### A target substitution energy among aluminium-doped crystals

The aim is to find, among 14 aluminium-doped crystals, a crystal whose substitution energy comes to 1.81 eV within 0.10 eV. The substitution energy of one candidate at a time is calculated with PBEsol in GPAW. Values of the change in volume per atom for all candidates, taken from earlier calculations, appear in the following table.

| candidate | crystal structure | defect | change in volume (%) |
|---|---|---|---|
| SiGe7 | Amm2 | Al-doped, cell of 32 atoms | 0.09 |
| Cd2SeS | R3m | Al-doped, −3% biaxial strain in the (0001) plane, cell of 28 atoms | −0.16 |
| SiSnC2 | R3m | Al-doped, cell of 28 atoms | −1.97 |
| Ge | R-3 | Al-doped, cell of 32 atoms | −0.16 |
| In2HgSe4 | I-4 | Al-doped, cell of 35 atoms | −0.06 |
| SiC | zinc blende | Al-doped, cell of 32 atoms | 1.02 |
| Si | diamond | Al-doped, cell of 32 atoms | 0.77 |
| ZrHfSi2O8 | I-4m2 | Al-doped, cell of 36 atoms | 1.10 |
| HfVSi | P4/nmm | Al-doped, cell of 24 atoms | 0.89 |
| Si5Ge9 | R3m | Al-doped, cell of 42 atoms | 0.19 |
| WGe2 | I4/mmm | Al-doped, cell of 27 atoms | −0.16 |
| Nb3Ga | Pm-3n | Al-doped, cell of 32 atoms | 0.16 |
| SiGe2 | P3m1 | Al-doped, +4.5% biaxial strain in the (0001) plane, cell of 24 atoms | 0.41 |
| Si3Ge4Sn | P3m1 | Al-doped, cell of 32 atoms | −1.32 |

Among aluminium-doped crystals, earlier results indicate that a larger change in volume per atom mostly goes with a higher substitution energy, so the search was steered by the change in volume per atom of each candidate. The first candidate is Al-doped Si5Ge9, which gives 0.42 eV. Being below the target, this calls for a larger change in volume per atom. The next candidate is therefore Al-doped SiC, whose change in volume per atom of 1.02 % leads to 1.80 eV. That result matches the target of 1.81 eV, so this crystal is the one that was sought.